The volume per atom is to be calculated, candidate by candidate, for 9 crystals of two elements until one matches 25.047 Å³ within 0.300 Å³. All runs use CHGNet 0.3.0+D3(BJ) in the chgnet package.

For all candidates, the mean atomic mass is available beforehand:

```
candidate          mean atomic mass (u)
AlN (wurtzite)                       20
CaCl2 (fluorite)                     37
ZrSe2 (CdI2 type)                    83
SiO2 (Fd-3m)                         20
AlP (zinc blende)                    29
Al2S3 (C2/m)                         30
AlSb (wurtzite)                      74
HfSe2 (CdI2 type)                   112
CdCl2 (R-3m)                         61
```

The choice of the next candidate follows a trend seen in earlier results for crystals of two elements: a higher mean atomic mass mostly accompanies a larger volume per atom.

We start with AlSb, which gives 28.776 Å³.

This is too high, so a crystal with a lower mean atomic mass follows: CdCl2, with 61 u. It gives 25.877 Å³.

Too high: the next candidate needs a lower mean atomic mass. CaCl2, at 37 u, yields 24.841 Å³.

No further candidates need to be examined, since this crystal meets the tolerance.